Calculations with rev-vdW-DF2 in Quantum ESPRESSO 7.5 are used to find the pressure at which the density of MoS2 (P6_3/mmc) comes to 5.311 g/cm³, within 0.020 g/cm³. The available runs cover 0, 1.5, 3 and 4.5 GPa and nothing in between.

Starting from 3 GPa, the calculation gives 5.215 g/cm³. It is known that pressure raises the density. With the current value too low, the search moves to 4.5 GPa and obtains 5.316 g/cm³. With the target reached within the tolerance, no further runs are needed. In total the search took two runs.